Among 15 crystals that contain iron, I am looking for one with a net spin moment per atom of 1.221 μB, within 0.070 μB. I calculate the net spin moment per atom one candidate at a time with PBE+rVV10L in VASP. The crystal structures used here had already been relaxed with PBE before I ran these calculations. I start from earlier calculations, which give the density of states near the Fermi level for every candidate:

| candidate | structure | DOS within 0.2 eV of the Fermi level (states/eV per atom) |
|---|---|---|
| FePdPt | Imm2 | 0.72 |
| FeNiO3 | R-3 | 0.63 |
| LaFe3Sn2 | P6/mmm | 0.98 |
| La2AlFeO6 | P4/mmm | 0.27 |
| MnFe5Ge2Sn2 | Cm | 0.53 |
| TiFeO3 | R-3 | 0.44 |
| ZrTiFe2H2 | Amm2 | 0.76 |
| GaFe6Pt | P4/mmm | 0.87 |
| FeCu4 | R-3m | 0.52 |
| FeCo | R-3m | 1.09 |
| AlFe | CsCl type | 1.12 |
| MnFeO3 | R-3 | 0.38 |
| FeAu4 | R-3m | 0.61 |
| MnFeB8 | C2/m | 0.13 |
| Fe2Ni5Ir | I4/mmm | 0.87 |

For crystals that contain iron, the net spin moment per atom is mostly larger where the density of states near the Fermi level is higher, according to earlier results. This guided my choice. The first calculation, for MnFeO3, gives 0.200 μB. The value is below the target. I therefore chose GaFe6Pt, with its higher density of states near the Fermi level of 0.87 states/eV per atom, and got 1.846 μB. A straight line through the last two results puts the target at a density of states near the Fermi level of about 0.68 states/eV per atom. Of the remaining candidates, FePdPt comes nearest (0.72 states/eV per atom), and it gives 1.218 μB. With this result, I have found the crystal I was looking for, after three runs.